I sought the biaxial strain in the (0001) plane at which the strain normal to the plane of Pb6SeS5 (P-3m1) reaches 2.5 % within 0.2 %, using PBE calculations in Quantum ESPRESSO. Calculations can be carried out only at the following settings: -2.4, -1.2, +1.2 and +2.4 %.

I began at -1.2 % and obtained 1.2 %. The value obtained so far was too low. Since a crystal that is stretched in a plane usually gets thinner across it, I chose -2.4 % as the next setting, which gave 2.4 %. This is close enough to 2.5 % to fall within the tolerance, so no further runs were needed.